Among 10 films that contain oxygen, which one has an ionisation energy of 6.7 eV to within 0.2 eV? I find out by calculating candidates one by one with r2SCAN+D3(BJ), in the unnamed plane-wave code. The following table collects the mean nearest-neighbour distances of the candidates, taken from earlier calculations.

| candidate | crystal structure | film | mean nearest-neighbour distance (Å) |
|---|---|---|---|
| ScInCu2O4(11-20) | P-3m1 | 8.1 Å | 1.8805 |
| V2O5(100) | Pmmn | 5.3 Å | 1.6634 |
| CuScO2(11-20) | P6_3/mmc | 6.5 Å | 1.8598 |
| Ba2HfO4(001) | I4/mmm | 6.7 Å | 2.3071 |
| Al3GaO6(11-20) | R-3 | 9.8 Å | 1.8029 |
| LiTaO3(11-20) | R3c | 5.1 Å | 1.8585 |
| Zn2SiO4(010) | Pbam | 14.0 Å | 1.8304 |
| SrO2(100) | Cmcm | 5.2 Å | 1.8201 |
| Ga2O3(100) | Pbcn | 7.4 Å | 1.8858 |
| ScInCdO4(11-20) | R3m | 8.5 Å | 2.0796 |

I choose candidates with the help of earlier results for films that contain oxygen: in these, the mean nearest-neighbour distance and the ionisation energy mostly move in opposite directions, so a larger mean nearest-neighbour distance points to a lower ionisation energy.

The first candidate is CuScO2(11-20), and its ionisation energy comes out as 4.3 eV. Too low. I therefore pick V2O5(100), whose mean nearest-neighbour distance is smaller at 1.6634 Å, and obtain 8.6 eV. The linear estimate through the last two points is a mean nearest-neighbour distance of 1.7502 Å. The nearest candidate still open is Al3GaO6(11-20), with 1.8029 Å. The result is 8.0 eV. Since the result lies above the target, I choose a candidate with a larger mean nearest-neighbour distance. It is LiTaO3(11-20) (1.8585 Å), and the result is 6.6 eV. So this is the crystal the search was meant to find.